**Tuning the density of WMo3N2 (Cm): a search over biaxial strain in the (001) plane**

To find the biaxial strain in the (001) plane giving WMo3N2 (Cm) a density of 11.50 g/cm³ (tolerance 0.02 g/cm³), a series of PBE calculations was carried out in VASP. The settings open to calculation are limited to -4.5, -3, -1.5 and 0 %.

At 0 %, the first calculation gives 11.34 g/cm³. At this stage the result is too low. It is known that stretching a crystal usually lowers its density, so the search moved to -3 %, which gave 11.59 g/cm³. On a linear estimate from the two latest runs, the target lies near -1.9 %. The nearest setting is -1.5 %, giving 11.51 g/cm³. As this is within the tolerance around the target, the search ends.